Question: which biaxial strain in the (110) plane gives PbS (rock salt) a density of 7.41 g/cm³, to within 0.01 g/cm³? Runs with VASP 6.6.1 at the r2SCAN level settle it. Runs are available only at -0.5, 0, +0.5 and +1 %.

First result: 7.45 g/cm³, at 0 %.

So far the result is too high, and stretching a crystal usually lowers its density. The search therefore moves to +1 %, with 7.36 g/cm³.

A linear estimate from the last two runs puts the target at about +0.44 %, so we run the closest setting, +0.5 %, and get 7.41 g/cm³.

That matches 7.41 g/cm³ within tolerance, so the search stops here, after three runs.